We look for the strain along [1-100] under uniaxial stress that gives Ga4SeS3 (P3m1) a volume per atom of 22.613 Å³, within 0.030 Å³, using PBE+D3(BJ) calculations in GPAW. For this exercise, the available settings are limited to -2.4, -1.2, 0, +1.2 and +2.4 %.

The search begins at 0 %, which gives 22.459 Å³. So far the result is too low, and it is known that stretching a crystal usually gives it more volume. The search therefore continues with +2.4 % and obtains 22.751 Å³.

Drawing a straight line through the last two results gives an estimate of about +1.3 %. We run at +1.2 %, the nearest available setting, and get 22.604 Å³. With this, the result is within the tolerance and we stop after three runs.